The question is which pressure brings the density of LiAuO (Fddd) to 10.7 g/cm³, within 0.1 g/cm³. Calculations with PBE in VASP 6.6.1 answer it. Runs are possible only at 0, 5, 10, 15 and 20 GPa.

Starting at 0 GPa yields 9.2 g/cm³. The value so far is too low. It is known that pressure raises the density. This points to 5 GPa. The run there gave 9.8 g/cm³.

The result moved toward the target but did not reach it. A further step, to 15 GPa, gives 10.7 g/cm³. This matches the target within the tolerance. The search ends here.